Which of the crystals of space group Pm-3m has the wanted density

The task is to find which of 9 crystals of space group Pm-3m has a density of 11.87 g/cm³, to within 0.40 g/cm³. We work through the candidates one by one. The calculations use PBE in VASP 6.6.1.

The following table lists the mean atomic mass of the candidates, which is already known.

\begin{tabular}{lr}
\hline
candidate & mean atomic mass (u) \\
\hline
AlFe4 & 50 \\
Zr3MoC & 76 \\
Ta3SnO4 & 91 \\
Cu4Re3 & 116 \\
Lu4C3 & 105 \\
SnPb3S4 & 109 \\
Li3FeSb & 40 \\
HgPt3Ru & 177 \\
Al4Cl & 29 \\
\hline
\end{tabular}

For crystals of space group Pm-3m, earlier results show that the mean atomic mass and the density mostly rise together. So a higher mean atomic mass points to a higher density. I chose candidates with this in mind.

1. For Al4Cl, the first candidate, we get 1.82 g/cm³.
2. This is too low. So we pick a crystal with a higher mean atomic mass: SnPb3S4, with 109 u. It gives 6.77 g/cm³.
3. That value is too low. We move to a higher mean atomic mass and take HgPt3Ru, whose mean atomic mass is 177 u. The result is 13.21 g/cm³.
4. Since the result is too high, we look for a lower mean atomic mass. Cu4Re3 has 116 u. Its result is 11.61 g/cm³.

The value is close enough to 11.87 g/cm³. This crystal is the answer.